**A screen of crystals that contain lanthanum for a chosen maximum zone-centre phonon frequency without LO shift**

This search looks among 13 crystals that contain lanthanum for one whose maximum zone-centre phonon frequency without LO shift equals 682 cm⁻¹, within 20 cm⁻¹. Candidates are calculated one after the other with PET-OMat-S in UPET 0.3.1.

For each candidate, the bulk modulus is already known from previous calculations and is listed below.

| candidate | structure | bulk modulus (GPa) |
|---|---|---|
| La2CuAu | P4/mmm | 58 |
| LaMgAlAu | F-43m | 60 |
| LaVMo2 | P2/m | 87 |
| LaTiSO2 | P4/mmm | 135 |
| La2NiGeO6 | P4/mmm | 167 |
| La2AlFeO6 | P4/mmm | 128 |
| LaMg2Co9 | R-3m | 111 |
| La2ZnAg | P4/mmm | 45 |
| LaScAl2N4 | R-3m | 173 |
| LaCu2Si | R-3m | 85 |
| LaScH4 | R-3m | 69 |
| LaGa3Rh | I4mm | 78 |
| LaVSO2 | P4/mmm | 125 |

Earlier results for crystals that contain lanthanum show that those with a higher bulk modulus mostly have a higher maximum zone-centre phonon frequency without LO shift. The next candidate is chosen with this in mind.

1. The search begins with La2CuAu, which gives 108 cm⁻¹.
2. The result is below the target. The search therefore moves to a crystal with a higher bulk modulus, LaTiSO2 (135 GPa), which gives 447 cm⁻¹.
3. To bring the value up, the next candidate should have a higher bulk modulus. The choice is La2NiGeO6, at 167 GPa, which gives 689 cm⁻¹.

This value matches 682 cm⁻¹ within the tolerance, so this crystal is the one that was looked for.